To find the isotropic strain that brings the pressure of P (black phosphorus) to 3.2 GPa within 0.1 GPa, runs with PBE+D3(BJ) in the unnamed plane-wave code are made at several settings. Runs could be performed at -2.29, -2.06, -1.65, -0.76 and -0.32 % and at no other settings.

To begin with, a run at -1.65 % gives 2.4 GPa.
The value so far was too low. Since compressing the lattice raises the pressure, the next run moved to -2.06 %, which gave 3.1 GPa.
The result falls within the tolerance, which concluded the search.